**Sifting through crystals that contain zirconium for a given mean nearest-neighbour distance**

There are 13 crystals that contain zirconium to choose from, and the target is a mean nearest-neighbour distance of 2.440 Å, within 0.030 Å. Each candidate gets its own PBEsol calculation in Quantum ESPRESSO 7.5.

The table below lists the mean atomic mass of each candidate, known beforehand.

```
candidate       structure  mean atomic mass (u)
Zr2Ni2Si3Ge            Pm                 57.09
ZrSi            NiAs type                 59.65
ZrHfAl2Ni2           Amm2                 73.51
ZrCoAs       half-Heusler                 75.03
Zr3CN2               Immm                 52.28
Zr6SiSnB            P-62m                 78.33
Zr2PC                R-3m                 56.36
ZrS2             P4_2/nmc                 51.78
Zr2HfTiS4O4            C2                 50.09
Zr2HfNbO8            Pmm2                 48.49
ZrTiO4             Pmn2_1                 33.85
ZrSi2GeO8            Imm2                 29.00
ZrTiCN             P4/mmm                 41.28
```

Earlier results for crystals that contain zirconium show that those with a higher mean atomic mass mostly have a larger mean nearest-neighbour distance as well, which helps guide the choice. To begin, Zr2HfNbO8 is calculated. Its mean nearest-neighbour distance is 2.058 Å. To bring the value up, a crystal with a higher mean atomic mass is chosen: ZrHfAl2Ni2, at 73.51 u. It gives 2.550 Å. Too high, then. Next is ZrSi, whose mean atomic mass of 59.65 u is lower, and it yields 2.726 Å. Against expectation, ZrSi lands further from the target. Clearly mean atomic mass alone does not decide the outcome, and the search continues. Since the value is above the target, Zr2HfTiS4O4 follows, its mean atomic mass of 50.09 u being lower. It returns 2.089 Å. A straight line through the last two results puts the target at a mean atomic mass of about 55.36 u. Of the candidates left, Zr2PC comes nearest (56.36 u), and it gives 2.422 Å. That matches the target of 2.440 Å, so this crystal is the one sought.